**Which of the crystals of 5 elements has the wanted band gap?**

Among 10 crystals of 5 elements, one with a band gap of 0.755 eV, within 0.100 eV, is wanted. The calculations are done with PBEsol in the unnamed code, candidate by candidate. The table below lists the mean atomic mass of each candidate, which is already known.

<table>
<tr><th>candidate</th><th>structure</th><th>mean atomic mass (u)</th></tr>
<tr><td>Al2Ga3InAs4N2</td><td>Cm</td><td>58.80</td></tr>
<tr><td>Zn2Pb2TeSe2S</td><td>P3m1</td><td>107.85</td></tr>
<tr><td>SrHfTiPbO6</td><td>I-4</td><td>61.72</td></tr>
<tr><td>ZrHf4Ti2IrSi8</td><td>Pm</td><td>82.36</td></tr>
<tr><td>BaSrHfSnO6</td><td>P4_2/mmc</td><td>61.81</td></tr>
<tr><td>BaScAlB2O7</td><td>R3</td><td>28.57</td></tr>
<tr><td>Rb2Ag2SiGeO6</td><td>C2</td><td>48.62</td></tr>
<tr><td>Ta3Nb4VC6N2</td><td>Cm</td><td>66.59</td></tr>
<tr><td>GaAg2BTe3Se</td><td>P1</td><td>94.76</td></tr>
<tr><td>BaSr3Zr2Sn2O12</td><td>I4mm</td><td>50.60</td></tr>
</table>

In earlier results for crystals of 5 elements, the mean atomic mass and the band gap mostly move in opposite directions, so a higher mean atomic mass points to a smaller band gap. This guides the choice.

The search starts with BaSrHfSnO6, which gives 3.503 eV. The value lies above the target. We therefore choose a crystal with a higher mean atomic mass, namely Zn2Pb2TeSe2S (107.85 u), which gives 0.537 eV. The value lies below the target. We therefore choose a crystal with a lower mean atomic mass, namely GaAg2BTe3Se (94.76 u), which gives 0.690 eV. This result meets the tolerance, so this crystal is the one we wanted.